## Tuning the minimum direct gap of LiNbO3 (R3c) by strain along [11-20] under uniaxial stress

For LiNbO3 (R3c), which strain along [11-20] under uniaxial stress gives a minimum direct gap of 6.02 eV within 0.01 eV? Calculations with GLLB-SC in GPAW decide. Structures: relaxed with PBE before these calculations. Given: calculations can be carried out at 0, +0.8, +1.6 and +2.4 % and at no intermediate or further setting.

The first run is at 0 % and gives 6.07 eV. Since the first run already sat at an end of the range and came out too high, every remaining candidate lies on one side of it. Next: +1.6 %. Result: 5.96 eV. Estimate (straight line, last two runs): +0.73 %. Available setting closest to it: +0.8 %, with 6.02 eV. This is close enough to the target, and the search ends here after three runs.